Finding a crystal with a given substitution energy among arsenic-doped crystals that contain selenium

We have 10 arsenic-doped crystals that contain selenium. We want one with a substitution energy of 0.872 eV, give or take 0.060 eV. Each candidate is calculated separately with MACE-MPA-0 in MACE. Here is the change in volume per atom of each candidate. We know these from earlier calculations.

| candidate | crystal structure | defect | change in volume (%) |
|---|---|---|---|
| Mg3SeS2 | C2/m | As-doped, +2% biaxial strain in the (11-20) plane, cell of 24 atoms | 1.265 |
| Mg2ZnCdSe4 | I-42m | As-doped, cell of 32 atoms | 0.567 |
| Cd2TeSe | P3m1 | As-doped, cell of 36 atoms | -1.118 |
| Sb4Te4SeS | P1 | As-doped, cell of 30 atoms | -0.982 |
| BaSeS | Cc | As-doped, cell of 24 atoms | 1.339 |
| HgSe | zinc blende | As-doped, cell of 32 atoms | -0.351 |
| Ge2SnTe2Se | P3m1 | As-doped, cell of 24 atoms | -2.310 |
| Mg3TeSeS | Imm2 | As-doped, cell of 30 atoms | 2.113 |
| Mg4TeSe3 | P-43m | As-doped, cell of 32 atoms | 1.462 |
| Ga2Se2S | Imm2 | As-doped, cell of 45 atoms | 0.057 |

Among arsenic-doped crystals that contain selenium, earlier results link the two properties. A larger change in volume per atom mostly comes with a higher substitution energy. That guides the next choice.

We calculate As-doped Mg4TeSe3 first and get 1.846 eV. That is too high. So we want a crystal whose change in volume per atom is smaller. We take As-doped Sb4Te4SeS, with a change in volume per atom of -0.982 %. It gives 0.516 eV. Fit a line through the two latest results. It suggests a change in volume per atom of roughly -0.328 %. Among the rest, As-doped HgSe is closest with -0.351 %. That gives 0.846 eV. That result falls inside the tolerance. The search ends here with this crystal, after three runs.